The question is which of 13 films that contain selenium has an electron affinity of 5.001 eV, within 0.070 eV. To answer it, the electron affinity is calculated with r2SCAN+D3(BJ) in VASP 6.6.1, one candidate after the other. The crystal structures had been relaxed with PBEsol before these calculations. Below, the band gap of each candidate is given as found in earlier calculations.

| candidate | crystal structure | film | band gap (eV) |
|---|---|---|---|
| Na2Li2TeSe(11-20) | R3m | 4.7 Å | 2.89 |
| Mg2Si2SeO5(100) | – | 12 Å, Se at the surface | 1.24 |
| HgSe(110) | zinc blende | 13.1 Å | 0.45 |
| Hg2TeSe(010) | Pmc2_1 | 7.7 Å | 0.64 |
| GaCuSe2(110) | I-42d | 5.9 Å | 0.78 |
| Zn5TeSe2S2(100) | Imm2 | 6.0 Å | 1.80 |
| Sb4Te3Se3(010) | C2/m | 8.3 Å | 0.83 |
| MgSe(10-10) | wurtzite | 11.0 Å | 3.26 |
| BaSeS3(001) | P2_1/m | 20.4 Å | 1.29 |
| CdSe(11-20) | wurtzite | 10.8 Å | 1.87 |
| Cd2HgSeS2(11-20) | P3m1 | 8.4 Å | 1.58 |
| ZnHg4Se5(11-20) | R3m | 6.4 Å | 1.15 |
| ZnHgSe2(10-10) | P6_3mc | 7.2 Å | 1.01 |

The choice here is guided by earlier results for films that contain selenium: a larger band gap mostly comes with a smaller electron affinity.

Calculating GaCuSe2(110) first gives an electron affinity of 4.711 eV. The value falls short of the target, so the next choice is HgSe(110), whose band gap is smaller at 0.45 eV. Its result is 4.998 eV. With this result, the search has found its crystal after two runs.